### Searching sheets that contain zirconium for a crystal with a given band gap

Our aim is a crystal with a band gap of 1.45 eV, within 0.05 eV, among 12 sheets that contain zirconium. We calculate candidates one after the other with r2SCAN in VASP. Earlier calculations provide the mean nearest-neighbour distance of each candidate, listed below.

```
candidate	mean nearest-neighbour distance (Å)
ZrTiS6	2.2893
ZrHf2SnTe3Se4S	2.6816
Zr3TiS8	2.4991
ZrHfS6	2.3293
ZrSnTe3S	2.7271
ZrHf2TiS8	2.4893
ZrSnTe2S2	2.6937
Zr4TeSe3S4	2.6251
Zr4Te3SeS4	2.6614
ZrPt3SeS7	2.4099
Zr3Se2S4	2.5957
ZrSiTe	2.7894
```

The search relies on earlier results for sheets that contain zirconium, in which a larger mean nearest-neighbour distance mostly comes with a smaller band gap. Our first calculation, for ZrSnTe2S2, yields a band gap of 0.00 eV. Too low. We therefore turn to ZrHfS6, whose mean nearest-neighbour distance is smaller at 2.3293 Å, and obtain 1.48 eV. This crystal meets the criterion, and the search closes.